Using Quantum ESPRESSO with WC, we search for the thickness of a film with (111) faces at which the work function of Al3Rh (Cu3Au type) equals 4.455 eV within 0.010 eV. Structural relaxation was done beforehand, with PBEsol. Calculations are possible at 4.4, 6.7, 8.9 and 11.1 Å, but not at any setting in between.

The first run, at 4.4 Å, gives 4.732 eV. At the extreme setting the value is too high. With no setting further out to try, the search has to continue on the opposite side, and 8.9 Å is the next candidate. Its result is 4.424 eV. Since the target falls between the values obtained at 4.4 Å and 8.9 Å, we try 6.7 Å, which lies between them, and obtain 4.453 eV. This is within the tolerance, so the search stops here.